### Screening crystals that contain hafnium by longitudinal speed of sound

The aim is to find, among 9 crystals that contain hafnium, a crystal whose longitudinal speed of sound is 4.693 km/s within 0.100 km/s. We use SevenNet-l3i5 in SevenNet and calculate one candidate at a time. Earlier calculations give the volume per atom for every candidate, as listed here.

\begin{tabular}{lr}
\hline
candidate & volume per atom (Å³) \\
\hline
ZrHfPb2O6 (R3m) & 14.965 \\
HfVCN (P4/mmm) & 10.853 \\
HfNbO4 (I4\_1md) & 12.570 \\
Hf3NbO8 (Amm2) & 11.299 \\
HfV3N4 (P4/mmm) & 9.562 \\
Hf4SiGeN8 (C2/m) & 12.017 \\
Hf3CrMo2N6 (P3m1) & 10.828 \\
HfSiGe2O8 (Pmmm) & 10.171 \\
BaHf2PbO6 (P4/mmm) & 14.607 \\
\hline
\end{tabular}

Among crystals that contain hafnium, a larger volume per atom has in earlier results mostly gone with a lower longitudinal speed of sound, and we use this to pick the next candidate.

The first candidate is HfV3N4, and its longitudinal speed of sound comes out as 7.335 km/s. Too high, so we pick a larger volume per atom. For BaHf2PbO6, with 14.607 Å³, we get 5.522 km/s. We need a lower value, so we choose ZrHfPb2O6 with its larger volume per atom of 14.965 Å³. It gives 4.673 km/s. This is the crystal we were after, which ends the search after three runs.